Among 11 crystals of two elements, I look for a Debye temperature of 417.02 K within 20.00 K. Each candidate is calculated in turn with PBEsol in VASP. Earlier calculations give the volume per atom for each candidate, as summarised below.

| candidate | structure | volume per atom (Å³) |
|---|---|---|
| HfFe2 | cubic Laves | 13.5 |
| SrPt2 | cubic Laves | 19.4 |
| FeSi | CsCl type | 10.2 |
| SrO | rock salt | 16.9 |
| HgS | wurtzite | 25.5 |
| Fe3N4 | Fd-3m | 8.7 |
| Si2C | I-4m2 | 12.9 |
| Mo3Ge | Pm-3n | 14.8 |
| CaTl3 | Cu3Au type | 27.1 |
| HfSi2 | Fddd | 15.7 |
| TaW | Cmmm | 16.5 |

Among crystals of two elements, a larger volume per atom has mostly gone with a lower Debye temperature in earlier results, and I rely on this to choose among the candidates.

The first candidate is TaW, for which I obtain 277.64 K.

With the result below the target, I move to Si2C, whose volume per atom of 12.9 Å³ is smaller. The calculation gives 702.68 K.

The last two results, joined by a straight line, place the target at a volume per atom of roughly 15.3 Å³. I take HfSi2, whose volume per atom of 15.7 Å³ is closest, and obtain 480.24 K.

For a target of 417.02 K, the results so far narrow the expected volume per atom to the interval from 15.7 Å³ to 16.5 Å³. None of the untried candidates lies within this interval, and the search therefore ends without a hit. The best result, obtained for HfSi2, was 480.24 K.